LDA calculations in the unnamed code locate the strain along [0001] under uniaxial stress that gives NbN (WC type) a transverse strain of 0.20 %, within 0.02 %. The available runs cover -1, -0.5, +0.5 and +1 % and no settings in between.

Starting at +0.5 %, the result is -0.09 %. The current result is too low, and a crystal that is stretched in one direction usually shrinks across it. The search therefore tries -0.5 % next and obtains 0.09 %.

The linear estimate from the last two runs puts the target near -1.11 %. We run the closest setting, -1 %, and get 0.19 %. That result meets the tolerance, and the search ends after three runs.

All runs described so far appear in the table below in the order they were made.

| strain (%) | transverse strain (%) |
|---|---|
| 0.5 | -0.09 |
| -0.5 | 0.09 |
| -1 | 0.19 |